The aim is to find the biaxial strain in the (0001) plane at which SiSn (wurtzite) has a band gap of 0.46 eV to within 0.02 eV, using TASK in GPAW 26.7.0. The geometries used here come from an earlier relaxation with r2SCAN. We can carry out calculations at 0, +0.75, +1.5 and +2.25 %, and at no other settings.

The first run, at 0 %, gives 0.84 eV. Starting from an extreme setting gave a value above the target. That leaves only the settings on one side, and +1.5 % comes next, at 0.57 eV. Drawing a straight line through the last two results suggests about +2.11 %. The nearest setting we can use is +2.25 %, giving 0.45 eV. This is close enough to 0.46 eV, and the search ends after three runs.